### Finding the biaxial strain in the (0001) plane that sets the mean nearest-neighbour distance of InAlN2 (R-3m)

The aim is to find the biaxial strain in the (0001) plane at which InAlN2 (R-3m) has a mean nearest-neighbour distance of 2.1483 Å within 0.0009 Å, using WC calculations in Quantum ESPRESSO. Runs are available only at -0.5, 0, +0.5 and +1 %.

The search starts at 0 %, where the value is 2.1425 Å. The current value is too low, and stretching a crystal usually moves its atoms apart. This points to +0.5 % as the next setting. It gives 2.1488 Å. The search is complete after two runs, since this value is within the tolerance.